# Adjusting biaxial strain in the (0001) plane to reach a target band gap for AlN (wurtzite)

Using r2SCAN in the unnamed plane-wave code, I search for the biaxial strain in the (0001) plane that gives AlN (wurtzite) a band gap of 4.66 eV, with a tolerance of 0.03 eV. In this workflow I am limited to the settings 0, +1, +2 and +3 %.

At +3 %, the first calculation yields 4.25 eV. Because the first run, at the end of the range, gave a value that was too low, I could only move in one direction. I chose +2 % and obtained 4.45 eV. Drawing a straight line through the last two points, I expect the target at about +1.0 %. The run at +1 %, the nearest setting, gives 4.67 eV. So the answer is +1 %, with 4.67 eV, found in three runs.